**Matching a target minimum direct gap within crystals of space group P3m1**

Which of 12 crystals of space group P3m1 has a minimum direct gap of 0.8 eV within 0.1 eV? The minimum direct gap is calculated with mBJ in VASP 6.6.1, one candidate at a time. The structures had been relaxed with PBEsol before these calculations. For all candidates, the mean atomic mass is known beforehand and listed below.

```
candidate  mean atomic mass (u)
Zn2TeS                    72.60
InAlN2                    42.45
Ga3SbAsP                  72.80
ZnCdSeS                   72.21
Al2InN3                   35.13
CdHg2S3                  101.63
SiC                       20.05
LuCuPI                    99.10
Zn4SiGeO8                 35.02
Cd6SeS5                   76.14
Hg2SeS                   128.05
LiGaS2                    35.20
```

The choice uses the trend found earlier for crystals of space group P3m1: a higher mean atomic mass mostly comes with a smaller minimum direct gap.

1. We start with SiC, whose minimum direct gap comes out as 3.9 eV.
2. Since the result is too high, we turn to a higher mean atomic mass and take CdHg2S3 (101.63 u). It gives 1.1 eV.
3. The value exceeds the target, so Hg2SeS, with a higher mean atomic mass of 128.05 u, comes next and gives 0.3 eV.

The search ended with no match. The guiding rule and the results so far place the mean atomic mass of the wanted crystal between 101.63 u and 128.05 u. No untried candidate lies in this interval. Closest result: CdHg2S3, with 1.1 eV.